## Which of the crystals that contain tantalum has the required minimum direct gap

Using r2SCAN in VASP 6.6.1, we calculate the minimum direct gap of 9 crystals that contain tantalum one by one until we find a value within 0.08 eV of 2.55 eV. The structures used here were first relaxed with LDA. The tabulated values were then calculated on those fixed structures. We already have the mean atomic mass for all candidates, as listed here.

```
candidate,mean atomic mass (u)
YTaO4 (P-4m2),55.64
Ta2O5 (Pmm2),63.13
TaNbN2 (Imm2),75.47
Ta2Zn4O9 (P-3c1),51.16
Ta2O5 (C2/m),63.13
TaNO (P2_1/c),70.32
Ca2TaAlO6 (I4/m),38.41
K2Li8TaNbO10 (P1),25.80
Ca2TaBiO6 (I4/m),56.61
```

Among crystals that contain tantalum, a higher mean atomic mass has mostly gone with a smaller minimum direct gap in earlier results, and this guides which candidate to try next. The first candidate is K2Li8TaNbO10, and its minimum direct gap comes out at 4.64 eV. To bring the value down toward the target, we try a higher mean atomic mass. Ta2Zn4O9, at 51.16 u, gives 3.63 eV. That is above the target, so the next candidate should have a higher mean atomic mass: Ta2O5 (Pmm2), whose mean atomic mass is 63.13 u. It gives 3.22 eV. Too high. We move to a crystal with a higher mean atomic mass, namely TaNO (70.32 u), which gives 2.54 eV. This crystal falls within the tolerance of the target, so the search ends with it.